### Searching crystals of space group Cmc2_1 for a target minimum direct gap

The target is a minimum direct gap of 2.8 eV, with a tolerance of 0.1 eV. There are 15 crystals of space group Cmc2_1 to choose from. Each minimum direct gap comes from an LDA calculation in GPAW. Before these calculations, all structures had been relaxed with r2SCAN. The mean atomic masses of all candidates are known in advance. They are shown below.

```
candidate,mean atomic mass (u)
Cs2Te3,129.7
Zn2CdSe3,80.0
RbKS3,44.1
AuSi2N3,49.2
Pb3IF5,93.7
AlGa2N3,34.7
Ga4CO4,39.4
ScTaO4,48.3
RbKTe3,101.5
Zn2CdTe3,104.3
In4CO4,59.5
Li2SiO3,15.0
Ag2GeS3,64.1
Zn2CdS3,56.6
NbBiO4,61.0
```

Earlier results for crystals of space group Cmc2_1 show a trend. Those with a higher mean atomic mass mostly have a smaller minimum direct gap. This trend guides the choice of candidates.

1. The first candidate is AuSi2N3. Its minimum direct gap comes out as 1.8 eV.
2. This lies below the target. Next is AlGa2N3, whose mean atomic mass is lower, at 34.7 u. Its result is 2.8 eV.

The result is within the tolerance of the target. This crystal is the answer, found after two runs.